### Tuning the density of AlBSbN (Pmm2) by pressure

This section determines the pressure at which the density of AlBSbN (Pmm2) reaches 4.995 g/cm³, within 0.020 g/cm³. The answer is obtained from PBE+D3(BJ) calculations in VASP. The available runs are restricted to the settings 0, 1.5, 3 and 4.5 GPa.

The initial run is made at 0 GPa and gives 4.617 g/cm³. It is known that pressure raises the density. With the present value too low, the appropriate next setting is 3 GPa, and it gives 4.884 g/cm³.

A linear estimate from the last two runs places the target near 4.2 GPa. The closest setting available, 4.5 GPa, yields 5.001 g/cm³. With this result the target of 4.995 g/cm³ is met within the tolerance, and the search ends.